# Which of the crystals that contain oxygen meets a band gap target

Of 13 crystals that contain oxygen, which reaches a band gap of 2.75 eV (tolerance 0.10 eV)? Each candidate is calculated in turn with PBE+D3 in SIESTA 5.4.2. The structures used here were first relaxed with PBE. Each candidate's mean atomic mass is already available:

```
candidate             mean atomic mass (u)
Na2Pb6BiSbO12 (R-3)                     82
Zn2GeSnO6 (R3)                          42
Mg4CdO5 (Immm)                          29
LaAl2BiO6 (P4_2/mcm)                    50
Zn3AlGa2In3O12 (Cm)                     43
SiGeO4 (C222_1)                         27
In2Si2O7 (C2/m)                         36
Ba6Na2BiSbO12 (R-3)                     63
Zn2AlGaIn2O8 (R3m)                      42
LaLuAl2O6 (I-42m)                       46
Al2O3 (R-3c)                            20
AlGaIn2O6 (Cm)                          42
Si3SnO8 (Imm2)                          28
```

For crystals that contain oxygen, mean atomic mass and band gap have mostly moved in opposite directions in earlier results: a higher mean atomic mass, a smaller band gap. Candidates are picked accordingly. For LaLuAl2O6, calculated first, the result is 3.90 eV. A higher mean atomic mass should lower the result. Candidate Ba6Na2BiSbO12 (63 u) gives 1.85 eV. Linear estimate from the last two results: mean atomic mass about 56 u. Closest remaining candidate LaAl2BiO6 (50 u) gives 2.75 eV. This crystal is the one sought. Search complete.